# Search over biaxial strain in the (001) plane for a target in-plane stress in BaAl4PbTe8 (P422)

This search looks for the biaxial strain in the (001) plane that brings the in-plane stress of BaAl4PbTe8 (P422) to 0.92 GPa within 0.10 GPa. All runs use PBE in VASP 6.6.1. Runs are possible at -3, -1.5, +1.5 and +3 % only, so the answer has to be one of these settings.

At −1.5 %, the first run yields −0.73 GPa. It is known that more stretching needs more tensile stress. With the current value too low, this points to +3 %, and the result there is 1.15 GPa. The runs at −1.5 % and +3 % lie on either side of the target, so +1.5 % is chosen next. The result is 0.62 GPa. Between +1.5 % and +3 %, two neighbouring settings, the result passes through 0.92 GPa, but neither one lies within the tolerance. The nearest result is 1.15 GPa for +3 %. A straight line between them would reach the target at roughly +2.3 %.